# Adjusting the pressure to reach a target Fermi velocity in AlAu2 (I4/mmm)

Our goal is a Fermi velocity of 11.61 ×10⁵ m/s for AlAu2 (I4/mmm), within 0.01 ×10⁵ m/s, and the setting we can change is the pressure. We find it by running WC calculations in FLEUR MaX-R8.1. These calculations did not relax the structures themselves. The structures had already been relaxed with PBEsol. To answer this, we work with a short list of settings: 0, 4, 8, 12 and 16 GPa. No other settings can be used for the runs.

The search starts at 16 GPa, where the result is 11.68 ×10⁵ m/s.

With 8 GPa, the next run gives 11.62 ×10⁵ m/s. We chose this setting because the first run, made at one end of the range, gave a value that was too high, which leaves only the settings on one side.

This is within the tolerance, so we stop. In total the search needed two runs.